Calculations at the r2SCAN level in the unnamed code were used to locate the pressure at which Sc3AlGa2N6 (Cm) attains a lattice parameter c of 7.580 Å, to within 0.010 Å. Runs can be carried out only at 0, 4, 8, 12 and 16 GPa, with no intermediate settings.

The search starts at 0 GPa with a result of 7.733 Å. It is known that pressure usually shortens the lattice parameters. As the value reached so far is too high, the search moves to the side this points to, where 8 GPa gives 7.612 Å. This moves toward the target without reaching it, and the next run, further on at 12 GPa, yields 7.561 Å. No available setting reproduces 7.580 Å within the tolerance. The results for the neighbouring settings 8 GPa and 12 GPa enclose the target, and the one for 12 GPa, 7.561 Å, comes closest. Interpolating linearly between them places the target at about 10.5 GPa.